For Ba2YNbO6 (Fm-3m), the biaxial strain in the (111) plane is varied until the density is 6.05 g/cm³ within 0.01 g/cm³. All runs use PET-MAD-S 1.6+D3(BJ) in UPET. The settings open to calculation are -0.5, 0, +0.5 and +1 %, and no others.

The search starts at 0 %, with a result of 6.12 g/cm³.

So far the result is too high, and because stretching a crystal usually lowers its density, the search moves to +1 %: 6.05 g/cm³. That is close enough to the target, so the search stops here.